# Locating the biaxial strain in the (111) plane at which GaP (zinc blende) attains a given phonon-limited hole mobility at 300 K normal to the strained plane

The aim of this series is to determine at which biaxial strain in the (111) plane the phonon-limited hole mobility at 300 K normal to the strained plane of GaP (zinc blende) reaches 936 cm²/(V s), within 10 cm²/(V s). Calculations with PBEsol in Quantum ESPRESSO are used to answer this. Mobilities combine HSE06 bands (VASP) with GGA electron–phonon couplings (Quantum ESPRESSO). The runs are restricted to -1.5, 0, +1.5 and +3 %, and no other settings are available.

The initial run was made at 0 % and produced 238 cm²/(V s). The value falls short of the target, but from one run it cannot be told which way to go. A second calculation at -1.5 % was carried out for this reason and yielded 146 cm²/(V s). The last step went in the wrong direction, so the next run was made on the other side, at +1.5 %. It gave 904 cm²/(V s). As the last step did not go far enough, though in the right direction, the next setting was +3 %. It produced 937 cm²/(V s). The result is within the tolerance, so no further runs are required. An interpolation between the runs indicates that a value of exactly 936 cm²/(V s) corresponds to roughly +2.95 %.